Problem: at which biaxial strain in the (0001) plane does the maximum zone-centre phonon frequency without LO shift of Hg2SeS (P3m1) reach 290 cm⁻¹, within 1 cm⁻¹? We answer this with calculations using r2SCAN in the unnamed code. The calculations are limited to the settings -3.6, -2.4, -1.2 and 0 %.

We begin at 0 %. The result is 268 cm⁻¹. A first result below the target at the outermost setting leaves only one direction open. The search therefore turns to -2.4 % and finds 282 cm⁻¹. The linear estimate is -3.8 %. Of the available settings, -3.6 % is nearest. It yields 290 cm⁻¹. This is within the tolerance. The search ends here.